## Finding the strain along [010] under uniaxial stress at which In3BAs4 (Pm) reaches a target volume per atom

The task is to bring the volume per atom of In3BAs4 (Pm) to 25.50 Å³, within 0.03 Å³, by changing the strain along [010] under uniaxial stress. Each run is a PBE calculation in VASP. We can only run the calculation at 0, +1.5, +3 and +4.5 %. No other settings are available.

We begin with 0 % and obtain 25.12 Å³.

The last run gives a value that is too low. The next setting follows from the fact that stretching a crystal usually gives it more volume. It is +3 %, and it gives 25.50 Å³.

The result lies within the tolerance of the target value. We stop.